Among 10 crystals of space group Cm, we want one whose mean nearest-neighbour distance comes to 2.867 Å, within 0.030 Å. Calculations run one candidate at a time with PET-MAD-S 1.6 in UPET. The table below lists the mean atomic mass of each candidate, which is already known.

| candidate | mean atomic mass (u) |
|---|---|
| Al2Ga5InAs8 | 69.8 |
| Al2SbAs2P | 59.4 |
| Mg2Hg2TeSe3 | 101.8 |
| Mg6Te5Se | 71.9 |
| ZnAu2SnSe3S | 105.9 |
| BaSrTi2O6 | 41.7 |
| HfTa | 179.7 |
| ScAlGaInO6 | 35.2 |
| TaNbMo3 | 112.3 |
| SiGe2Sn3 | 88.2 |

Past results for crystals of space group Cm point the way: a higher mean atomic mass has mostly come with a larger mean nearest-neighbour distance, and the choice follows from that.

First up is Mg2Hg2TeSe3, with a mean nearest-neighbour distance of 2.637 Å. Below the target. TaNbMo3 has a higher mean atomic mass, 112.3 u, and gives 2.748 Å. That is too low, so a crystal with a higher mean atomic mass is next: HfTa, whose mean atomic mass is 179.7 u. It gives 2.858 Å. With that, the crystal we were after is found, after three runs.